### Search over biaxial strain in the (001) plane for a target minimum direct gap in Mg2Zn3CdO6 (Pmmm)

We want to know the biaxial strain in the (001) plane at which Mg2Zn3CdO6 (Pmmm) has a minimum direct gap of 1.502 eV, to within 0.008 eV. The runs below were done with revPBE in SIESTA. The structures used here are not relaxed with the same method. They were relaxed earlier with r2SCAN. Keep in mind that runs exist for -1.6, -0.8, 0, +0.8 and +1.6 % only.

A first calculation at 0 % yields 1.590 eV.

The result is above the target. A single run does not tell us the direction, so a second one follows at -1.6 %, giving 1.667 eV.

A straight line through the last two runs reaches the target at about +1.83 %. The nearest setting available is +1.6 %, which gives 1.507 eV.

This is within the tolerance, so the search stops here.

All runs mentioned above appear in the table below, listed in the order in which they were made.

```
strain (%),minimum direct gap (eV)
0,1.590
-1.6,1.667
1.6,1.507
```